### Locating a required minimum direct gap among crystals of four elements

The question is which of 9 crystals of four elements reaches a minimum direct gap of 0.551 eV to within 0.100 eV. Candidates are calculated one after another with LDA in CP2K.

For each candidate, the volume per atom is already available from previous calculations, as follows.

```
candidate          volume per atom (Å³)
Al3Ga2BN6 (P3m1)                   9.80
ZnCdSn4O10 (Amm2)                 13.25
AlGaAg2S4 (I-4)                   20.30
YSc3Ga3N7 (R3m)                   10.62
Zn2SiGeSe6 (R3)                   21.10
AlBPN (R3m)                       11.18
As4Te4SeS (P2/m)                  25.04
MgSnB2O6 (R-3)                     9.38
ScGe2SbTe5 (P3m1)                 27.82
```

Among crystals of four elements, earlier calculations indicate that a larger volume per atom usually goes with a smaller minimum direct gap, and the search is guided accordingly.

The first candidate is ScGe2SbTe5, and its minimum direct gap comes out at 0.287 eV.

The result falls short of the target. The next candidate therefore has a smaller volume per atom: As4Te4SeS (25.04 Å³), which gives 0.540 eV.

The result matches the target of 0.551 eV, so this crystal is the one looked for, found after two runs.